The aim is to find, among 11 crystals that contain phosphorus, a crystal whose shear modulus is 32.93 GPa to within 1.00 GPa. Each candidate is calculated in turn with PET-OMAD-S using UPET.

From earlier calculations, the formation energy of each candidate is already known:

\begin{tabular}{lr}
\hline
candidate & formation energy (eV/atom) \\
\hline
AlIn3P4 (P-4m2) & -0.2839 \\
KCuP (P6\_3/mmc) & -0.2297 \\
In4As2PN (Cm) & -0.0291 \\
BaSrLi2P2 (Imm2) & -0.9553 \\
AlIn5As3P3 (Cm) & -0.2442 \\
Cu3PS4 (I-42m) & -0.3329 \\
SrCuP (P6\_3/mmc) & -0.8542 \\
LiCdP (half-Heusler) & -0.4725 \\
Ga2In2Sb3P (P-42m) & -0.1036 \\
Al3BP4 (P-43m) & -0.3865 \\
TaAsP (P4/mmm) & -0.4498 \\
\hline
\end{tabular}

Earlier results for crystals that contain phosphorus show that those with a higher formation energy mostly have a lower shear modulus, which helps guide the choice of the next candidate.

Starting with Ga2In2Sb3P, the calculation gives 22.83 GPa. As the result lies below the target, the search continues with AlIn5As3P3, where the formation energy is lower at −0.2442 eV/atom, and obtains 28.57 GPa. Following a linear estimate based on the last two results, a formation energy near −0.3510 eV/atom should hit the target. Among the candidates left, Cu3PS4 (−0.3329 eV/atom) is nearest and gives 34.22 GPa. A straight line through the last two results puts the target at a formation energy of about −0.3126 eV/atom. Of the remaining candidates, AlIn3P4 comes closest at −0.2839 eV/atom, and it gives 33.00 GPa. This is the one we were after, which ends the search after four runs.